At which strain along [001] under uniaxial stress does the transverse strain of In5SbP4 (I-4m2) come to −0.402 %, within 0.060 %? This is answered with calculations using PBEsol in VASP. At settings other than -1.5, -0.75, +0.75 and +1.5 %, no runs could be done.

Starting at +1.5 % gives a value of −0.515 %. Up to this point the value was too low. It is known that a crystal that is stretched in one direction usually shrinks across it, so the search moved to +0.75 % and obtained −0.224 %. The target of −0.402 % lies between the results for +0.75 % and +1.5 %, which are neighbours among the available settings. Neither result is within the tolerance, so the search found no matching setting. The nearest is +1.5 % at −0.515 %, and linear interpolation puts the target at about +1.21 %.